Our question concerns ZrTiPb2 (Pmma): for which strain along [100] under uniaxial stress is its volume per atom equal to 21.56 Å³, within a tolerance of 0.01 Å³? We answer it by calculation, using VASP 6.6.1 with LDA. It should be kept in mind that runs are possible at 0, +1, +2 and +3 % and at no other settings.

Our starting point is 0 %, which gives 21.46 Å³. Our result is too low, and we use what is known to decide the next step. As stretching a crystal usually gives it more volume, the appropriate setting is +1 %. With it we obtain 21.51 Å³. Assuming a straight line through the two most recent points, we expect the target at about +2.0 %. The run at +2 %, the nearest available setting, gives 21.55 Å³. Since this value is close enough to the target of 21.56 Å³, the search is complete. It took three runs.